For Ga2In2AsN3 (P3m1), runs with PBE+D3(BJ) in the unnamed code were used to locate the pressure that gives a lattice parameter c of 13.817 Å ± 0.020 Å. Calculations are available only at the following settings: 0, 1, 2, 3 and 4 GPa.

The run at 0 GPa, the first of the series, gives 14.198 Å. As pressure usually shortens the lattice parameters, and the value obtained so far was too high, the search continued with 1 GPa. The result was 14.082 Å.

From the last two points, a linear estimate puts the target at roughly 3.3 GPa. The nearest setting is 3 GPa, where the result is 13.904 Å. On a straight line through the last two results, the target lies at approximately 4.0 GPa. At 4 GPa, the closest available setting, the value is 13.827 Å. With this result the target of 13.817 Å is met within the tolerance, and the search ends.